The question here is which of 17 crystals that contain nickel has a volume per atom of 16.981 Å³, within 0.300 Å³. The volume per atom is calculated one candidate at a time with PET-OMat-S in UPET.

The mean atomic mass of each candidate is already known and is listed in the table below.

| candidate | structure | mean atomic mass (u) |
|---|---|---|
| Ti2TaNi6Pt3 | Pmm2 | 101.2 |
| Ni6PdPt | P4/mmm | 81.7 |
| CoNiCu | I4mm | 60.4 |
| Ni2SeS | P-6m2 | 57.1 |
| Al3NiRu2 | P-3m1 | 57.0 |
| Ba6Ni5O15 | R32 | 52.2 |
| NiAuGe2 | Pmn2_1 | 100.2 |
| In4NiAg6Au | Cm | 113.5 |
| Ni2PbAs2H2O10 | C2/m | 37.4 |
| Co2NiPt | Cmmm | 92.9 |
| Ni3Cu2AuSn2 | Pm | 92.2 |
| InNiAu | P6_3/mmc | 123.5 |
| Mn2FeNi | P4/mmm | 56.1 |
| LaNi3Pb2 | P6/mmm | 121.6 |
| NiMoO4 | Cmcm | 36.4 |
| Co6NiRu | Pm | 64.2 |
| Ni8Si5Ge3 | Pm | 51.7 |

The choice of candidates was guided by a trend seen in earlier results for crystals that contain nickel: those with a higher mean atomic mass mostly have a larger volume per atom. The first calculation is for Ni8Si5Ge3 and gives 12.689 Å³. The value is too low. The next choice is therefore Co2NiPt, which has a higher mean atomic mass of 92.9 u, and its result is 12.273 Å³. The result for Co2NiPt does not follow the rule of thumb and lies further from the target. This means that other things besides the mean atomic mass play a part, and the search goes on. Since the result is below the target, a crystal with a higher mean atomic mass is chosen next. This is InNiAu, whose mean atomic mass is 123.5 u, and it gives 17.148 Å³. This matches the target of 16.981 Å³ within the tolerance, so the search among the crystals ends here.